Let's find the thickness of a film with (110) faces at which the mean nearest-neighbour distance of CdS (zinc blende) hits 2.534 Å, within 0.003 Å. We use Quantum ESPRESSO with PBE for each run. The settings we can run are 4.1, 8.3, 12.4 and 16.5 Å, and those are the only ones available to us.

The first run is at 4.1 Å, and it gives 2.481 Å. Since the first run sat at one end of the range and its value was already too low, there is only one direction left to go. So we move to 8.3 Å, which gives 2.508 Å. Closer, but not there yet. Going further, to 16.5 Å, gives 2.534 Å. This is close enough to 2.534 Å, and we can stop after three runs.